This search goes through 10 crystals that contain barium looking for a formation energy of -0.755 eV/atom (tolerance 0.100 eV/atom). Each candidate is calculated on its own, using PBEsol in GPAW. The table below gives the volume per atom of each candidate, taken from earlier calculations.

```
candidate	structure	volume per atom (Å³)
Ba2CaWS6	I4/m	24.3
BaSrTi2O6	Fm-3m	12.3
BaLaBiH8	C2	13.7
Ba2GePbO6	P4/mmm	14.0
BaTi2PbO6	Amm2	12.6
BaNbMnAs2	I-4m2	21.7
Ba3CaRu2O9	P-3m1	13.5
BaCaTi2O6	Pmm2	12.2
BaSnTeO2	P4/mmm	21.8
BaRu2PbO6	I-42m	12.4
```

In earlier results for crystals that contain barium, those with a larger volume per atom mostly showed a higher formation energy. So we lean on the volume per atom when choosing.

The first run is BaLaBiH8, giving -0.151 eV/atom. Too high, so we chose BaCaTi2O6, with a smaller volume per atom of 12.2 Å³. It gives -3.179 eV/atom. From a straight line through the last two results, we'd want a volume per atom near 13.4 Å³. Ba3CaRu2O9 comes nearest (13.5 Å³) and gives -2.157 eV/atom. Stopping the search for now, with the target of -0.755 eV/atom not reached. Based on the rule behind the search and the results in hand, the crystal would need a volume per atom in the range 13.5 Å³ to 13.7 Å³, and none of the remaining candidates is in that range. The closest value came from BaLaBiH8: -0.151 eV/atom.